## Target formation energy among crystals of space group P-43m

Target: a formation energy of 0.225 eV/atom ± 0.040 eV/atom, sought among 11 crystals of space group P-43m. Each candidate is a separate optB88-vdW calculation in CP2K. Earlier calculations give the following values of mean nearest-neighbour distance for the candidates:

| candidate | mean nearest-neighbour distance (Å) |
|---|---|
| Si4GeC3 | 2.01 |
| Si7Ge | 2.38 |
| Si7Sn | 2.41 |
| Si7C | 2.14 |
| SiGe4Sn3 | 2.57 |
| Zn4TeS3 | 2.42 |
| Si4Ge3C | 2.17 |
| Na2Cd3Se4 | 2.76 |
| Pt4Si3Ge5 | 2.59 |
| Na2Cd3Te4 | 2.96 |
| SiSn3C4 | 2.04 |

Among crystals of space group P-43m, a larger mean nearest-neighbour distance has mostly gone with a lower formation energy in earlier results. The search used this as a guide. The first candidate is Si7Ge, with a formation energy of 0.013 eV/atom. Too low. Moving to a smaller mean nearest-neighbour distance, the search takes Si4Ge3C, at 2.17 Å, which returns 0.222 eV/atom. This crystal is therefore the one sought, and the search ends here.